To find where the volume per atom of AlGa3P4 (P-43m) equals 20.2 Å³ within 0.1 Å³, we vary the share of P replaced by As and calculate each setting with PBEsol in VASP. We compute this quantity only at 0, 25, 50, 75 and 100 %.

The first run, at 25 %, gives 20.8 Å³.

The value exceeds the target. Since one run does not reveal the direction, we calculate a second point at 0 % and obtain 20.2 Å³.

The result meets the tolerance, and no further runs are needed.